We look for the strain along [010] under uniaxial stress at which Zn3CdTeSe3 (Cm) has a band gap of 0.659 eV. A difference of 0.010 eV is allowed. The runs use r2SCAN in GPAW 26.7.0. The structures used here come from an earlier relaxation with PBEsol. The available settings are -3.6, -2.4, -1.2 and 0 %. Runs at any other setting are not possible.

We begin with 0 % and obtain 0.898 eV. The first setting lies at the end of the range. Its value is too high. So the search continues on the one side that is left, with -2.4 %. This gives 0.746 eV. A straight line through the last two runs reaches the target at about -3.8 %. The nearest available setting is -3.6 %. It gives 0.653 eV. The value matches 0.659 eV within the tolerance, and no further run is needed.